**The density of HfS2 (CdI2 type) as a function of the biaxial strain in the (0001) plane**

To determine the biaxial strain in the (0001) plane at which HfS2 (CdI2 type) attains a density of 6.163 g/cm³, within 0.030 g/cm³, a series of optB88-vdW calculations was carried out in CP2K 2026.2. Only the settings -3, -1.5, 0, +1.5 and +3 % can be examined, as the runs are restricted to these values.

Starting at 0 %, the calculation gives 6.024 g/cm³.

Because stretching a crystal usually lowers its density, a result that is too low points to the side of the range where -1.5 % lies, and the run at that setting gave 6.164 g/cm³.

That result falls within the tolerance, which brought the search to an end.

Interpolated between the runs, the setting for exactly 6.163 g/cm³ lies at about -1.49 %.